I ask at which strain along [001] under uniaxial stress the volume per atom of ThGa (Pnma) reaches 24.528 Å³, within 0.020 Å³, and answer it with PBEsol calculations in the unnamed plane-wave code. Only the settings -1.5, -0.75, 0, +0.75 and +1.5 % are open to calculation.

I start at +1.5 % and obtain 24.846 Å³. With the value too high at this point, I use the fact that stretching a crystal usually gives it more volume. Accordingly I run 0 % next, which gives 24.681 Å³. On a straight line through the last two runs the target lies at about −1.39 %, so I go to −1.5 %, the nearest setting on offer. It gives 24.521 Å³. This is within the tolerance, so I stop here.